The band gap of TiCd2GeO6 (R3) as a function of biaxial strain in the (0001) plane

For TiCd2GeO6 (R3), which biaxial strain in the (0001) plane brings the band gap to 2.264 eV, give or take 0.009 eV? We find out by running PBE+U in SIESTA. For the structures, we relied on a prior relaxation with PBE. Keep in mind that the runs are limited to -2, -1, 0, +1 and +2 %.

Starting at -1 %, we obtain 2.239 eV. This lies below the target. To see which way the value moves, we run at 0 % as well and get 2.196 eV. From a linear estimate, the target should lie near -1.6 %. The closest setting available is -2 %, giving 2.262 eV. This lands close enough to 2.264 eV, and we stop.